Adjusting pressure to reach a target band gap for Sn2SeS3 (P3m1)

This search looks for the pressure at which the band gap of Sn2SeS3 (P3m1) equals 0.50 eV within 0.01 eV. Each run is a rev-vdW-DF2 calculation in Quantum ESPRESSO. Only the following settings can be used for a run: 0, 1, 2 and 4 GPa.

Starting at 0 GPa, I get 0.58 eV. Because the first run, at the end of the range, gave a value that was too high, I could only move in one direction. I chose 1 GPa and obtained 0.55 eV. A straight line through the last two runs reaches the target at about 2.7 GPa. The nearest available setting is 2 GPa, which gives 0.50 eV. The search is complete after three runs, as the result falls within the tolerance.